Goal: a mean nearest-neighbour distance of 1.543 Å, within 0.040 Å. Candidates: 15 crystals of four elements. Method: PBE in VASP, one candidate per run. The mean atomic mass is already known for each candidate. The table lists it.

| candidate | structure | mean atomic mass (u) |
|---|---|---|
| Ga5InAs5P | Cm | 72.42 |
| CaAl4PbSe8 | P422 | 70.50 |
| Na2H2SO | Pm | 16.01 |
| Ba2Ti3PbO9 | P3m1 | 51.30 |
| AlAgSeS | R3m | 61.47 |
| Ti2SnPbO6 | P4/mmm | 51.76 |
| Cs2LiAlI6 | P4/mmm | 106.11 |
| TaWSi2C4 | P3m1 | 58.63 |
| KGdTeSe | R3m | 100.73 |
| Ba2SrNb3O9 | P-3m1 | 52.33 |
| ZrHf2TiN4 | Pmm2 | 69.01 |
| CuHgTeS | R3m | 105.95 |
| Ba2LiReO6 | Fm-3m | 56.38 |
| AlGa6InP8 | Pm | 50.50 |
| Mg5TeSeS3 | Imm2 | 42.43 |

Among crystals of four elements, earlier results link mean atomic mass and mean nearest-neighbour distance: those with a higher mean atomic mass mostly have a larger mean nearest-neighbour distance. This helps us pick.

For ZrHf2TiN4, the first candidate, the mean nearest-neighbour distance is 2.226 Å. Above the target. Next candidate: Mg5TeSeS3, with a lower mean atomic mass of 42.43 u. Result: 2.527 Å. The result for Mg5TeSeS3 moved away from the target. This goes against the rule of thumb. So mean atomic mass is not all that counts. The search goes on. Since the result is too high, we choose a crystal with a lower mean atomic mass. This is Na2H2SO, at 16.01 u. Its result is 1.547 Å. The result is within the tolerance of the target. We have found the crystal.